Search for a target volume per atom among crystals that contain silicon

The aim is to identify, among 13 crystals that contain silicon, a crystal whose volume per atom is 10.99 Å³ to within 0.30 Å³. Candidates are calculated one after another with MACE-MPA-0 using MACE 0.3.16.

For every candidate, the mean atomic mass is available in advance, as shown here.

```
candidate  structure  mean atomic mass (u)
TiSiO4          C2/m                  23.3
PtIrSi            Pm                 138.5
Cr3MoSi4          R3                  45.5
ZrSi5N8           Pm                  24.6
HfSi2GeO8       Pmm2                  36.3
ZrSiO4          P2/c                  30.6
Cd2SiSnO6      Fm-3m                  46.8
Si3GeO8          R3m                  23.7
Si2GeN4        I-42d                  26.4
Sr2SiGeO6      Fm-3m                  37.2
WMoSi4        P4/mmm                  65.4
NiPtSiGe        P4mm                  88.6
K2CdSiSe4        I-4                  66.8
```

Among crystals that contain silicon, a higher mean atomic mass has mostly gone with a larger volume per atom in earlier results, and the search uses this as a guide.

WMoSi4 is taken first. Its volume per atom comes out as 13.53 Å³. The value is above the target. Next comes a crystal with a lower mean atomic mass: Cd2SiSnO6, at 46.8 u. Its result is 11.07 Å³. With this result the target of 10.99 Å³ is met within the tolerance, and this crystal is therefore the answer.